We seek, among 14 crystals that contain cadmium, one with a volume per atom of 30.21 Å³ (tolerance 0.50 Å³). Candidates are calculated one by one with r2SCAN in VASP. The candidates are listed below with their mean atomic mass, which is known beforehand.

| candidate | mean atomic mass (u) |
|---|---|
| Zn2Cd3HgTe6 (Cm) | 120 |
| Be3CdTe2S2 (Cmm2) | 57 |
| CdPbTeSe (Pmm2) | 132 |
| CdHg5Se6 (P31m) | 132 |
| Zn6Cd6Te2SeS9 (P31m) | 70 |
| Ga4CdSb4Se (R3m) | 96 |
| Cd2Bi (P6/mmm) | 145 |
| MgCd7Se2S6 (P3m1) | 73 |
| CdSnTe2 (P4/mmm) | 122 |
| CdSnAs2 (Aem2) | 95 |
| BeCd4Te3Se2 (Cm) | 100 |
| CdCu (P4/mmm) | 88 |
| CdHgP4 (F222) | 73 |
| Cd4Te2SeS (P3m1) | 102 |

Earlier results suggest that, for crystals that contain cadmium, a higher mean atomic mass usually comes with a larger volume per atom, so we choose accordingly.

First, Ga4CdSb4Se: 28.88 Å³.

Too low, so BeCd4Te3Se2 is tried next, with its higher mean atomic mass of 100 u. Result: 29.80 Å³.

That is close enough to the target, so this crystal is the answer.